## The electron affinity of films with (11-20) faces that contain arsenic compared with a target value

Among 9 films with (11-20) faces that contain arsenic, a crystal with an electron affinity of 3.395 eV, within 0.030 eV, is sought. Calculations with HSE06 in VASP are carried out for one candidate after another. The geometries were taken from an earlier relaxation with PBEsol.

Earlier calculations provide the band gap of every candidate. The values are shown below.

| candidate | crystal structure | film | band gap (eV) |
|---|---|---|---|
| GaTlAsP(11-20) | R3m | 4.1 Å | 1.88 |
| GaIn2As2P(11-20) | P3m1 | 4.2 Å | 2.31 |
| AlGa2As3(11-20) | P3m1 | 10.1 Å | 1.36 |
| AlGaSbAs(11-20) | P3m1 | 4.2 Å | 2.28 |
| In3SbAs2(11-20) | P3m1 | 4.4 Å | 1.98 |
| AlGa4As3P2(11-20) | R3m | 7.9 Å | 1.74 |
| In4AsP3(11-20) | – | 10 Å, As at the surface | 1.59 |
| SrEuAsI(11-20) | R3m | 4.5 Å | 1.66 |
| AlInAs2(11-20) | R3m | 6.2 Å | 0.92 |

A trend known from earlier results for films with (11-20) faces that contain arsenic was used: a larger band gap mostly goes with a smaller electron affinity. The search begins with GaIn2As2P(11-20), which gives 3.319 eV. Since the value is too low, a candidate with a smaller band gap is chosen. In3SbAs2(11-20) (1.98 eV) gives 3.384 eV. The target of 3.395 eV is matched within the tolerance by this crystal, and the search was closed after two runs.